Which share of Se replaced by Te brings the mean nearest-neighbour distance of TiMoSe4 (single layer) to 2.61 Å? We accept anything within 0.01 Å. To find out, we run MACE-MPA-0 in MACE 0.3.16. There are runs at 0, 12.5, 50 and 100 %. Those are the only settings we can use.

The search begins at 12.5 %, which gives 2.57 Å.

The value is below the target. We do not yet know the direction, so the next run is at 50 %. That gives 2.62 Å. That result falls inside the tolerance. The search ends here, with two runs in total.